The question for SiGe3 (P-4m2) is at which share of Ge replaced by Sn its lattice parameter c reaches 6.31 Å, within 0.03 Å. We answer it with PBEsol calculations in the unnamed code. The calculations can be done at 0, 33.3, 66.7, 83.3 and 100 % and at no other settings.

At 33.3 %, the starting point, the result is 5.81 Å. The value is below the target. With only one point we cannot yet see the direction, so the next run was at 66.7 %, giving 6.06 Å. The change went the right way but fell short. Moving on to 100 % gives 6.30 Å. That result falls inside the tolerance, and the search ends after three runs.

Here is the full list of runs described in this section, in the order in which they were carried out.

```
share replaced (%)  c (Å)
33.3                 5.81
66.7                 6.06
100                  6.30
```